Finding the biaxial strain in the (0001) plane that gives AlInO3 (R3c) a chosen band gap

The aim here is to find the biaxial strain in the (0001) plane that gives AlInO3 (R3c) a band gap of 2.198 eV, within 0.010 eV. All runs use PBEsol, in GPAW 26.7.0. The available runs are limited to 0, +0.75, +1.5 and +2.25 %.

The search starts at +0.75 %. This gives 2.378 eV. This lies above the target. To find the direction, a second run is made at 0 %. The result is 2.450 eV. A straight line through the last two runs reaches the target at about +2.62 %. The nearest setting available is +2.25 %. It gives 2.205 eV. With 2.205 eV at +2.25 %, the target of 2.198 eV is reached.